Calculations with PBEsol, run in SIESTA, are made one candidate at a time to find which of 10 crystals that contain cadmium reaches a longitudinal speed of sound of 5.046 km/s, within 0.060 km/s. Earlier calculations give the mean nearest-neighbour distance for every candidate, as shown in the table.

```
candidate	structure	mean nearest-neighbour distance (Å)
Cd8Te4Se3S	P3m1	2.6337
Cd3PbS4	Pm-3m	2.7763
MnCdSe2	R3m	2.5481
Zn3CdSe4	P-43m	2.4980
ZnCd3Te2Se2	Cmm2	2.5744
K2CdH4	I4/mmm	2.2454
CsCdCl3	cubic perovskite	2.8011
InCdPS	R3m	2.5232
CdCoF4	Cmmm	2.0569
MgZn3Cd2O6	P31m	1.9991
```

Earlier results for crystals that contain cadmium show that those with a larger mean nearest-neighbour distance mostly have a lower longitudinal speed of sound. This guides the choice of candidates. We start with Zn3CdSe4, which gives 4.177 km/s. Too low. A smaller mean nearest-neighbour distance should help, so MgZn3Cd2O6 (1.9991 Å) comes next and yields 5.223 km/s. A linear estimate from the last two results places the target near a mean nearest-neighbour distance of 2.0835 Å. The closest remaining candidate is CdCoF4 (2.0569 Å), which yields 4.985 km/s. No match was found. The expected mean nearest-neighbour distance lies between 1.9991 Å and 2.0569 Å, based on the results collected and on the rule that steered the search. None of the candidates not yet tried falls inside this interval. The one that came closest was CdCoF4, with 4.985 km/s.